We ask which of 13 crystals that contain tantalum has a density of 8.2 g/cm³, within 0.2 g/cm³. We compute the density for one candidate at a time with SevenNet-l3i5 in SevenNet. We list the candidates together with their known mean atomic masses.

| candidate | mean atomic mass (u) |
|---|---|
| Hf2Ta3WC6 (C2) | 96 |
| TaNbO5 (Pm) | 51 |
| Ta2MoO8 (Cmm2) | 53 |
| TaNbAsP (Imm2) | 95 |
| Ta2BP (R-3m) | 101 |
| Ta4V2C3N3 (P-62m) | 75 |
| TiTa2Nb5C4 (P3m1) | 77 |
| Ta2O5 (Cm) | 63 |
| TaCrN2 (P4/mmm) | 65 |
| TaSiC2 (R3m) | 58 |
| TaWMo2P4 (Pmm2) | 85 |
| TaAs (zinc blende) | 128 |
| LaYTa2O8 (C2) | 60 |

In earlier results for crystals that contain tantalum, a higher mean atomic mass usually accompanies a higher density. Candidates are chosen with this in mind.

We start with Ta2MoO8, which gives 6.2 g/cm³. Since the value is below the target, we try Ta4V2C3N3, with a higher mean atomic mass of 75 u. This gives 12.0 g/cm³. The last two results define a straight line. It meets the target at a mean atomic mass of roughly 61 u. We take LaYTa2O8 (60 u), the nearest candidate left, and obtain 7.4 g/cm³. A linear estimate from the last two results suggests a mean atomic mass near 63 u. The closest remaining candidate is Ta2O5, with 63 u. Its result is 7.9 g/cm³. The result is too low. We therefore pick a crystal with a higher mean atomic mass: TaCrN2, at 65 u. It gives 10.9 g/cm³. A total of five runs did not yield the wanted crystal. The search rule, together with these results, points to a mean atomic mass between 63 u and 65 u. None of the untried candidates has a mean atomic mass within these bounds. The result closest to the target was that of Ta2O5, at 7.9 g/cm³.